## The share of N replaced by C at which BN (P-6m2) reaches the wanted maximum gap near the Fermi level

You wanted to know what share of N replaced by C brings the maximum gap near the Fermi level of BN (P-6m2) to 2.96 eV, give or take 0.03 eV. I ran rVV10 calculations in the unnamed plane-wave code to find out. The calculations can only be run at 0, 3.12, 5.56 and 12.5 %.

A first calculation at 3.12 % came out at 3.14 eV. Since the result is above the target and one run says nothing about the direction, I ran a second calculation at 5.56 %, which came to 3.04 eV. That step went the right way but not far enough, so I went further, to 12.5 %, which gave 2.90 eV. So the search ends without a match. The target, 2.96 eV, falls between the results for the neighbouring settings 5.56 % and 12.5 %, and neither is within the tolerance. The closest result is 2.90 eV, for 12.5 %. On a straight line between the two, the target would be met at about 9.5 %.